### TiWN2 (R-3m): setting the density through the choice of pressure

To find the pressure at which TiWN2 (R-3m) has a density of 11.22 g/cm³ (within 0.01 g/cm³), I ran a series of PET-OMAD-S calculations in UPET. No settings other than 0, 1.5, 3 and 4.5 GPa can be used for the runs.

At 1.5 GPa, the calculation gives 11.27 g/cm³. Because pressure raises the density, and the current value is too high, the appropriate next step is 0 GPa. The run there gives 11.22 g/cm³. This agrees with 11.22 g/cm³ within the tolerance, so no further runs are needed.